I now ask what biaxial strain in the (001) plane brings the strain normal to the plane of HfVO4 (Cmmm) to 1.5 %, allowing a tolerance of 0.3 %. To find out, I carried out a series of CHGNet 0.3.0 calculations in the chgnet package. Calculations are available only at the following settings: -3, -1.5, +1.5 and +3 %.

I started the search at +3 %, where the value comes out as -2.6 %.

The search has so far produced a value that is too low. As a crystal that is stretched in a plane usually gets thinner across it, the setting to try next is -1.5 %. Its result is 1.4 %.

This lies within the tolerance of the target, so I end the search here, after two runs.